I looked for a crystal among 10 crystals of space group R-3m whose density is 3.334 g/cm³, allowing 0.200 g/cm³ either way, using LDA in the unnamed plane-wave code on one candidate at a time.

The mean atomic mass is already known for every candidate and is listed below.

| candidate | mean atomic mass (u) |
|---|---|
| Zr2HfWF12 | 48.30 |
| Zr2HfWCl12 | 60.64 |
| P4Te3 | 72.39 |
| MgTi | 36.09 |
| YTaC2 | 73.47 |
| CdSnTe2 | 121.58 |
| Zr2HfWBr12 | 93.98 |
| FeIr | 124.03 |
| MgSc4Al2Cd | 46.31 |
| Zr2HfWI12 | 129.22 |

Among crystals of space group R-3m, a higher mean atomic mass has mostly gone with a higher density in earlier results, so I let that guide which candidate to try.

1. The first candidate is CdSnTe2, and its density comes out as 7.203 g/cm³.
2. To bring the value down I go to a lower mean atomic mass: Zr2HfWBr12 at 93.98 u gives 4.626 g/cm³.
3. Going by a straight line through the last two results, the target lies near a mean atomic mass of 80.14 u. The closest remaining candidate is YTaC2, at 73.47 u, which gives 9.692 g/cm³.
4. Against the rule of thumb, YTaC2 takes the value further from the target. So the mean atomic mass is not the only factor, and the search continues. To bring the value down I go to a lower mean atomic mass: MgTi at 36.09 u gives 3.368 g/cm³.

That matches the target of 3.334 g/cm³, so the search ends here after four runs.